# Tuning the minimum direct gap of Ga2InP3 (Imm2) by pressure

Goal: a minimum direct gap of 1.36 eV (within 0.02 eV) for Ga2InP3 (Imm2), reached by changing the pressure. Calculations were done with PBEsol in Quantum ESPRESSO. Runs were only possible at 0, 2, 4 and 8 GPa.

A first run was made at 4 GPa and gave 1.51 eV. Too high. With only one point the direction was unclear, so we ran a second calculation at 2 GPa, which gave 1.37 eV. It lay within the tolerance, and the search stopped there.